## Screening the change in volume per atom of gallium-doped crystals

Which of 13 gallium-doped crystals reaches a change in volume per atom of -1.453 %, to within 0.100 %? Candidates are calculated in turn with MACE-MPA-0+D3(BJ) in MACE 0.3.16.

The following table collects the distance to the site's neighbours of each candidate from earlier calculations.

| candidate | crystal structure | defect | mean distance to neighbours (Å) |
|---|---|---|---|
| ZrSiC2 | R3m | Ga-doped, cell of 28 atoms | 2.21 |
| Mg4Si3SnN8 | C2 | Ga-doped, cell of 32 atoms | 1.96 |
| MgAl2SiO6 | P-3m1 | Ga-doped, cell of 40 atoms | 2.00 |
| Cu2ZnSnS4 | I-42m | Ga-doped, cell of 32 atoms | 2.30 |
| Cd4TeSeS2 | P3m1 | Ga-doped, cell of 32 atoms | 2.45 |
| Al3As2P | I-4m2 | Ga-doped, cell of 30 atoms | 2.46 |
| In4SiGe3O14 | R-3m | Ga-doped, cell of 44 atoms | 1.99 |
| ZnGeO3 | Pnma | Ga-doped, cell of 40 atoms | 1.99 |
| LiC | Immm | Ga-doped, cell of 32 atoms | 1.85 |
| BaZrO3 | cubic perovskite | Ga-doped, cell of 40 atoms | 2.08 |
| SnSbPS6 | R3 | Ga-doped, cell of 36 atoms | 2.52 |
| Si3N4 | I-43d | Ga-doped, cell of 28 atoms | 1.90 |
| ZnCu2O4 | I4_1/amd | Ga-doped, cell of 28 atoms | 1.89 |

Earlier results for gallium-doped crystals show that those with a larger distance to the site's neighbours mostly have a smaller change in volume per atom, and this guides the choice of candidates. For Ga-doped Cu2ZnSnS4, the first candidate, the result is -1.557 %. This is too low, so a crystal with a smaller distance to the site's neighbours is next: Ga-doped BaZrO3, with 2.08 Å. It gives -1.454 %. This is the crystal sought, and the search ends.